Which of the crystals of space group Fm-3m meets a target maximum zone-centre phonon frequency without LO shift

Which of 10 crystals of space group Fm-3m has a maximum zone-centre phonon frequency without LO shift of 750.6 cm⁻¹, within 20.0 cm⁻¹? The maximum zone-centre phonon frequency without LO shift is calculated with SevenNet-0 in SevenNet, one candidate at a time. For every candidate, earlier calculations provide the volume per atom, listed below.

| candidate | volume per atom (Å³) |
|---|---|
| K2NbVO6 | 12.4 |
| TiSnH6 | 12.7 |
| Cs2CuAsI6 | 39.1 |
| Ca2CuWO6 | 12.3 |
| HfNbCl6 | 30.2 |
| Sr2InPO6 | 11.9 |
| Ba2FeMoO6 | 14.1 |
| ZrRuPb2O6 | 13.7 |
| LaYTi2Se6 | 24.0 |
| TiPb2BiO6 | 14.5 |

In earlier results for crystals of space group Fm-3m, a lower maximum zone-centre phonon frequency without LO shift mostly came with a larger volume per atom, so the volume per atom serves as a guide.

The search opens with TiSnH6, and the result is 2125.6 cm⁻¹.

The result is above the target. Moving to a larger volume per atom, we try Cs2CuAsI6 (39.1 Å³), which gives 119.4 cm⁻¹.

A linear estimate from the last two results points to a volume per atom of about 30.8 Å³. The closest remaining candidate is HfNbCl6 (30.2 Å³), which gives 356.0 cm⁻¹.

The last two results, taken on a straight line, suggest a volume per atom of roughly 15.4 Å³. Nearest to that among the rest is TiPb2BiO6 (14.5 Å³), giving 706.9 cm⁻¹.

That is too low, so a crystal with a smaller volume per atom is next: ZrRuPb2O6, whose volume per atom is 13.7 Å³. It gives 752.6 cm⁻¹.

This crystal fits the target, and the search ends here.